Question: at which thickness of a film with (11-20) faces does the mean nearest-neighbour distance of HfVN2 (P-6m2) reach 2.017 Å, within 0.002 Å? We answer it with calculations using MACE-MPA-0 in MACE 0.3.16. The available settings are 4.4, 5.9, 7.3 and 8.8 Å. There are no runs at any other setting.

Starting point: 8.8 Å, which gives 2.044 Å.
Too high at an extreme setting means the search can only move one way. The next run uses 7.3 Å and returns 2.031 Å.
The last step helped but fell short, so 4.4 Å next. It gives 2.002 Å.
The target is bracketed by 4.4 Å and 7.3 Å. The run at 5.9 Å, between them, gives 2.017 Å.
Inside the tolerance. The search finishes after four runs.